This section traces a search for the biaxial strain in the (100) plane at which the band gap of CsNbWO6 (Imma) equals 2.76 eV, within 0.01 eV, based on PBEsol calculations performed in the unnamed code. Calculations are available only at the following settings: 0, +1.5, +3 and +4.5 %.

We begin at 0 %, where the calculation yields 2.80 eV.

Starting from an end setting, the search obtained a value above the target, so only settings on the opposite side remain under consideration. Of these, +1.5 % is taken next and gives 2.76 eV.

This meets the target of 2.76 eV within the tolerance, which concludes the search after two runs.